A search was made among 11 crystals that contain germanium for a band gap of 1.74 eV, within 0.08 eV, with each candidate calculated in turn using WC in PySCF. The atomic positions and cell shapes were taken from an earlier relaxation with PBE.

Values of the mean atomic mass, already known for every candidate, are given in the table below.

| candidate | structure | mean atomic mass (u) |
|---|---|---|
| Si2Ge2Sn | R3m | 64.0 |
| Si7Ge3 | Cm | 41.4 |
| HfSiGe2 | P-4m2 | 88.0 |
| TiGeO3 | Amm2 | 33.7 |
| Si6GeSn | P-42m | 45.0 |
| Cs2GeCl6 | Fm-3m | 61.2 |
| Ti3Co3SiGe2 | P-6 | 54.9 |
| Ge3Sn | P3m1 | 84.1 |
| SiGe3C4 | P-43m | 36.8 |
| SiGe | zinc blende | 50.4 |
| GeC | zinc blende | 42.3 |

For crystals that contain germanium, previous results indicated that the mean atomic mass and the band gap mostly moved in opposite directions, those with a higher mean atomic mass having a smaller band gap. This informed the selection.

The search began with Si7Ge3, which gave a band gap of 0.36 eV. To raise the result, a candidate with a lower mean atomic mass was selected, namely TiGeO3 (33.7 u). It gave 1.98 eV. A straight line through the last two results put the target at a mean atomic mass of about 34.8 u. Of the candidates left, SiGe3C4 came nearest, at 36.8 u, and it gave 1.77 eV. With this result the search was complete, as the crystal met the target.